Searching among crystals of space group R3 for a given shear modulus

Calculations with SevenNet-l3i5, carried out in SevenNet 0.13.0 for one candidate after another, are used to find which of 10 crystals of space group R3 has a shear modulus of 44 GPa within 2 GPa. Each candidate has a volume per atom known from earlier calculations. These values appear in the following table.

```
candidate  volume per atom (Å³)
ZrTiCo2O6                11.267
In2GeSnO6                13.253
Zn6Se5S                  23.125
Pt4Bi7Sb                 26.156
MgZnSi2O6                 9.187
CoNi3O6                   9.349
AlGa6Sb7                 29.555
MgZnGe2O6                10.224
Li2SbAsO6                10.887
MgZnSn2O6                11.834
```

Among crystals of space group R3, a larger volume per atom has mostly gone together with a lower shear modulus in earlier results, and the search makes use of this.

The search starts with Pt4Bi7Sb. Its shear modulus is 14 GPa. The result lies below the target. The next candidate therefore has a smaller volume per atom, namely MgZnSn2O6 at 11.834 Å³, and gives 56 GPa. Above the target as it is, this result calls for a crystal with a larger volume per atom. The choice falls on In2GeSnO6, with 13.253 Å³, which gives 44 GPa. This meets the target: In2GeSnO6 gives 44 GPa, after three runs in total.